The aim of this search is to find the biaxial strain in the (10-10) plane at which the strain normal to the plane of AlGa2InO6 (P-3m1) reaches 1.7 %, within 0.2 %. Each run is a PBE calculation in VASP 6.6.1. No run can be made at settings other than -1.5, -0.75, +0.75 and +1.5 %.

Starting at +0.75 %, the calculation returns -0.8 %. A result that is too low can be corrected with a known relation, namely that a crystal that is stretched in a plane usually gets thinner across it. Following it, the search continues at -1.5 %, which gives 1.7 %. With this result inside the tolerance, the workflow stops, having used two runs in total.